Runs with AM05 in SIESTA 5.4.2 are used to find a crystal with a density of states near the Fermi level of 0.841 states/eV per atom, within 0.040 states/eV per atom. There are 13 crystals that contain iron to choose from, and they are calculated one at a time. The structures used here come from an earlier relaxation with PBE.

The following table gives the mean atomic mass of each candidate, known beforehand.

```
candidate         structure  mean atomic mass (u)
FeCoNi2               I-4m2                  58.0
CrFeTe2                Imm2                  90.8
MnFe2Ge             Heusler                  59.8
FeBiTe3    cubic perovskite                 129.5
FeCoPt2               I-4m2                 126.2
TiFeB2               Pmn2_1                  31.3
LaFeTe3    cubic perovskite                 115.5
SrFe2PbO6            P4/mmm                  50.3
La2CrFeO6               R-3                  48.2
BaFe2PbO6            P4/mmm                  55.2
FePtSb                P-62m                 124.2
Fe5Ni4Pt               Pmmm                  70.9
FeCoPd                 I4mm                  73.7
```

The choice of candidates is guided by earlier results. For crystals that contain iron, those with a higher mean atomic mass mostly have a higher density of states near the Fermi level. The first candidate is Fe5Ni4Pt. Its density of states near the Fermi level comes out as 0.650 states/eV per atom. The value is below the target. The next candidate should have a higher mean atomic mass. CrFeTe2 has 90.8 u, and it gives 0.854 states/eV per atom. The result matches the target of 0.841 states/eV per atom within the tolerance. The search ends with this crystal.